## Search over pressure for the Drude plasma energy of Sn (I4_1/amd)

This search looks for the pressure at which the Drude plasma energy of Sn (I4_1/amd) comes to 9.10 eV, to within 0.03 eV. PBE calculations, run in VASP. We can compute at 0, 2, 4, 6 and 8 GPa, and at no setting in between.

Starting at 4 GPa: 9.28 eV. Too high, and the direction is not yet known. Second run at 6 GPa: 9.43 eV. Straight-line estimate: 1.6 GPa. Next run at 2 GPa, the nearest available, returns 9.12 eV. That meets the target of 9.10 eV within tolerance. Search closed after three runs.